Among 15 crystals of space group Cmmm, one is sought with a Debye temperature of 320 K, within 20 K. Since each Debye temperature must be calculated with PET-OMat-S in UPET 0.3.1, the candidates are taken one by one. The mean nearest-neighbour distance of each candidate is known from earlier calculations and is listed in the following table.

```
candidate    mean nearest-neighbour distance (Å)
ZrHf3N4                                   2.2568
CrPt5                                     2.7191
Mn3Co2PtGe6                               2.4913
Ta2NbC3                                   2.2341
Sc4AlGaN6                                 2.1319
Y3TiN4                                    2.3047
Hf2TiTaN4                                 2.2124
CoCu3                                     2.4864
Li2CdCo6Si3                               2.4052
Ti8CN7                                    2.1221
NbCo2Mo                                   2.6584
ZrMo3N4                                   2.1666
Co2IrSn3                                  2.6597
AlMo2B2                                   2.1328
MnZn6                                     2.6285
```

The choice is guided by earlier results for crystals of space group Cmmm, which show that those with a larger mean nearest-neighbour distance mostly have a lower Debye temperature.

The calculation for ZrMo3N4, the first candidate, yields 433 K.

This is too high, so a crystal with a larger mean nearest-neighbour distance is chosen next: ZrHf3N4, with a mean nearest-neighbour distance of 2.2568 Å. It gives 487 K.

The calculation for ZrHf3N4 does not follow the rule of thumb, since it moved away from the target. The mean nearest-neighbour distance alone is therefore not decisive, and the search continues. Since the value lies above the target, CoCu3 follows, with its larger mean nearest-neighbour distance of 2.4864 Å. It yields 380 K.

A straight line through the last two results puts the target at a mean nearest-neighbour distance of about 2.6151 Å. Of the remaining candidates, MnZn6 comes nearest (2.6285 Å), and it gives 322 K.

This crystal is therefore the one that was sought, and the search ends here.